## Screening crystals that contain aluminium for a target minimum direct gap

Goal: find one of 11 crystals that contain aluminium with a minimum direct gap of 2.6 eV, within 0.2 eV. Candidates are calculated one by one with mBJ in VASP. The structures used here come from an earlier relaxation with r2SCAN. For all candidates, the mean atomic mass is known in advance:

| candidate | structure | mean atomic mass (u) |
|---|---|---|
| Al3Ga3In2N8 | Pm | 39.5 |
| SrAl2SnO6 | I-42m | 35.6 |
| SrHfAl2O6 | R32 | 41.6 |
| NaAlSiO4 | P6_3 | 20.3 |
| Al2SiO5 | C2/c | 20.3 |
| Al6GaP7 | Cm | 32.0 |
| AlGa2In3Sb6 | C222 | 103.5 |
| LuScAlInO6 | R3 | 45.8 |
| Sc2AlIn2N5 | C2/m | 41.7 |
| Y2AlN3 | Immm | 41.1 |
| Al2TeSe4 | I4/m | 71.1 |

The choice follows a trend seen in earlier results for crystals that contain aluminium. When the mean atomic mass is higher, the minimum direct gap is mostly smaller.

1. The first candidate is Al3Ga3In2N8. Its minimum direct gap comes out as 2.0 eV.
2. This falls short. The next candidate, SrAl2SnO6, has a lower mean atomic mass of 35.6 u. Its result is 2.3 eV.
3. This is too low. So a crystal with a lower mean atomic mass is next: Al6GaP7, with 32.0 u. It gives 2.7 eV.

This is the one that was looked for. The search stops after three runs.